### Matching a target effective electron mass within crystals of space group P4/mmm

The task is to find, among 14 crystals of space group P4/mmm, one with an effective electron mass of 0.661 mₑ within 0.020 mₑ. Each candidate is calculated in turn with PBE in the unnamed plane-wave code. The band gap of each candidate is known from earlier calculations:

\begin{tabular}{lr}
\hline
candidate & band gap (eV) \\
\hline
LaYAl2O6 & 3.139 \\
HfTiGe2O6 & 1.129 \\
HfPbSO2 & 1.481 \\
LiSn2BiO6 & 1.602 \\
LuYAl2O6 & 2.961 \\
BaSrO4 & 2.624 \\
MnZnF4 & 1.259 \\
La2YAl3O9 & 3.225 \\
NaCa2Ta3O10 & 2.291 \\
ZrTi2Pb3O9 & 1.665 \\
HfAl2PbO6 & 2.236 \\
Ti2Ge3SnO9 & 1.402 \\
BaHf2PbO6 & 3.405 \\
Ba3Ti2SnO9 & 1.810 \\
\hline
\end{tabular}

Earlier results for crystals of space group P4/mmm show that those with a larger band gap mostly have a larger effective electron mass. This guides the choice of the next candidate. Candidate one, LuYAl2O6, has an effective electron mass of 0.467 mₑ. The result lies below the target, so BaHf2PbO6, whose band gap is larger at 3.405 eV, is tried. It gives 0.664 mₑ. Result: BaHf2PbO6 has the sought value, 0.664 mₑ, found after two runs.